### Choosing biaxial strain in the (001) plane to set the minimum direct gap of MgS (rock salt)

Question: what biaxial strain in the (001) plane gives MgS (rock salt) a minimum direct gap of 2.96 eV, within 0.03 eV? The runs below use PBE as implemented in CP2K. I can run calculations only at the following settings: -3, -1.5, 0, +1.5 and +3 %.

I start at 0 % and obtain 3.37 eV.

That is too high, and one run does not show which way to go, so I try +3 %. It gives 2.96 eV. That is within the tolerance, so the search ends here.